We want to find the thickness of a film with (11-20) faces at which the mean nearest-neighbour distance of WP (WC type) comes to 2.4093 Å, to within 0.0010 Å, using PET-MAD-S 1.6 calculations in UPET. The available settings are 6.4, 8, 9.6 and 11.2 Å, and any answer must come from this list.

The first run, at 6.4 Å, gives 2.3947 Å. The first run already used the setting at the end of the range, and its value came out too low. Only settings on one side remain, so the next run used 8 Å, which gave 2.4019 Å. We are closer but not there yet, so we continued in the same direction to 9.6 Å. It gives 2.4097 Å. That result falls inside the tolerance, and the search ends after three runs.